### Finding the biaxial strain in the (0001) plane that gives LuYO3 (P3m1) a chosen density

Problem: find the biaxial strain in the (0001) plane for which the calculated density of LuYO3 (P3m1) lies within 0.01 g/cm³ of 7.56 g/cm³. Method: PBE, in SIESTA. Only the following settings are available for runs: -1, 0, +1 and +2 %.

The first run, at 0 %, gives 7.69 g/cm³. Our current result is too high. We know that stretching a crystal usually lowers its density, and this tells us to move to +2 %. There the value is 7.56 g/cm³. That is within the tolerance, and the search is complete.